The aim was to find the pressure for which the lattice parameter c of Ga3B3AsN5 (P3m1) equals 17.6362 Å to within 0.0070 Å. To this end, r2SCAN+rVV10 calculations were run with VASP. The accessible settings are restricted to 0, 0.5, 1 and 2 GPa, and no runs are possible at any other value.

A first calculation was made at 0 GPa, yielding 17.6707 Å. So far the result is too high. It is known that pressure usually shortens the lattice parameters. Accordingly, 0.5 GPa is chosen as the next setting, and 17.6408 Å is obtained. The tolerance is met, and the search is concluded with two runs in total.